## Target volume per atom for Si7C (Amm2): search over biaxial strain in the (100) plane

At which biaxial strain in the (100) plane does the volume per atom of Si7C (Amm2) come to 17.4 Å³, within 0.1 Å³? Calculations with MACE-MPA-0 in MACE are used to answer this. Runs can be performed at -1.2, 0, +1.2 and +2.4 %, and at no other setting.

At 0 %, the first run yields 17.7 Å³. It is known that stretching a crystal usually gives it more volume. As the value was too high, the search moved to -1.2 %, and the result was 17.4 Å³. This lies within the tolerance of the target value, and the search ends here.